## Finding the pressure that gives H10C14SNO (P2_1/c) a chosen band gap

We seek the pressure at which H10C14SNO (P2_1/c) has a band gap of 1.749 eV, within 0.005 eV. The calculations use HSE06+D3(BJ) in VASP. All structures had been relaxed with r2SCAN+D3(BJ) before this step. We can run the calculation at 0, 0.5, 1, 1.5 and 2 GPa, and at no other setting.

At 1.5 GPa, the first run yields 1.697 eV. This is too low. One run does not show which way to go. A second run at 1 GPa gives 1.723 eV. The linear estimate from the last two runs is about 0.50 GPa. We run the nearest setting, 0.5 GPa. The result is 1.747 eV. This is close enough. The search is complete after three runs.

Each run described above appears once in the next table. The rows follow the order of the calculations.

| pressure (GPa) | band gap (eV) |
|---|---|
| 1.5 | 1.697 |
| 1 | 1.723 |
| 0.5 | 1.747 |